# Ionisation energy target across sheets that contain molybdenum

Which of 12 sheets that contain molybdenum has an ionisation energy of 5.5 eV, within 0.1 eV? Candidates are calculated one by one with rev-vdW-DF2 in VASP 6.6.1.

Mean nearest-neighbour distance of the candidates, from earlier calculations:

| candidate | form | mean nearest-neighbour distance (Å) |
|---|---|---|
| WMoTeSe3 | 2 layers | 2.57 |
| W2MoSe2S4 | single layer | 2.44 |
| WMo2Se6 | single layer | 2.54 |
| MoSeS | single layer | 2.45 |
| MoS2 | 4 layers | 2.41 |
| MoTe2 | turned 180°, Te over Te | 2.73 |
| Hg2MoO4 | 2 layers | 1.92 |
| W2MoS6 | single layer | 2.41 |
| WMoTe4 | single layer | 2.73 |
| CdMoTeO6 | 2 layers | 1.88 |
| MoBr2O2 | single layer | 2.04 |
| WMoBr4O4 | 2 layers | 2.06 |

Earlier results for sheets that contain molybdenum show that a larger mean nearest-neighbour distance mostly comes with a lower ionisation energy. This guides the choice of candidate.

1. Starting point WMoBr4O4, result 6.9 eV.
2. The result is above target, so MoSeS, with a larger mean nearest-neighbour distance of 2.45 Å, is next. It gives 5.8 eV.
3. From a linear estimate, the target lies at a mean nearest-neighbour distance of about 2.56 Å. WMoTeSe3 has 2.57 Å and yields 4.8 eV.
4. The last two points, joined by a straight line, reach the target at mean nearest-neighbour distance ≈ 2.49 Å. Next WMo2Se6 (2.54 Å): 5.5 eV.

That matches the target of 5.5 eV, so this crystal is the answer. Search closed after four runs.